## Which of the crystals that contain bromine has the wanted mean nearest-neighbour distance?

Here the question is which of 17 crystals that contain bromine reaches a mean nearest-neighbour distance of 2.27 Å, within 0.03 Å. The candidates are calculated with PBE+D3(BJ) in VASP, one at a time. We start from the mean atomic mass, which is known for all candidates. It is listed here:

```
candidate	mean atomic mass (u)
MoAsBr (P-6m2)	83.59
ZrTiBr2N2 (Pmm2)	54.49
TaFeP2Br2 (P-6m2)	76.43
YTaBr4Cl4 (P2)	73.13
LaNbBr2N2 (Pmm2)	69.94
VBrClO (Imm2)	45.57
ZrHfBr8 (P2)	90.89
RbNaBr2O8 (R3m)	33.02
Sc2Br3F3 (R3)	48.33
MoPBr (P6_3mc)	68.94
ScAuBr4 (C2/m)	93.59
Ru2Br3Cl3 (Pm)	68.53
SbBr3 (R-3)	90.37
CdPtBr6 (R-3m)	98.36
LiLaBr4 (R-3m)	77.58
TiIrBr6 (C2)	89.94
Na2CuBr2Cl (P3m1)	50.80
```

In earlier results for crystals that contain bromine, the mean atomic mass and the mean nearest-neighbour distance have mostly risen together, so that a higher mean atomic mass usually means a larger mean nearest-neighbour distance. We follow this pattern when choosing the next candidate.

1. Our first choice is MoPBr, and its mean nearest-neighbour distance turns out to be 2.49 Å.
2. Too high. ZrTiBr2N2, with a lower mean atomic mass of 54.49 u, comes next. It yields 2.26 Å.

Since the result lies within the tolerance of the target, this is the crystal we were searching for.